**Selection by Debye temperature from crystals that contain tantalum**

Candidates are taken from 10 crystals that contain tantalum and calculated one by one with SevenNet at the SevenNet-l3i5 level, until one has a Debye temperature within 10.00 K of 445.43 K. The table lists the volume per atom of every candidate, taken from earlier calculations.

```
candidate	structure	volume per atom (Å³)
K2TaBiO6	Fm-3m	14.1
TiTaNbN3	I4mm	10.5
Hf2TaNb2C5	R3m	11.8
TaNb5As2P4	Imm2	16.8
Li2TaNbSe6	R-3	21.9
Ta2CdO6	P4_2/mnm	12.8
Ti6TaWC8	P2/m	10.4
TaNb4Mo5	P4/mmm	17.0
TiTa2Mo2C5	I4/mmm	10.7
LaTaSe2O2	R-3m	19.0
```

The choice of the next candidate follows a trend seen in earlier results for crystals that contain tantalum: a larger volume per atom mostly comes with a lower Debye temperature.

1. LaTaSe2O2 is calculated first. Result: 266.61 K.
2. This is too low, so a crystal with a smaller volume per atom is next: K2TaBiO6, with 14.1 Å³. It gives 491.75 K.
3. Too high. Next candidate with a larger volume per atom: TaNb5As2P4 (16.8 Å³), result 451.03 K.

The crystal sought has been found, after three runs.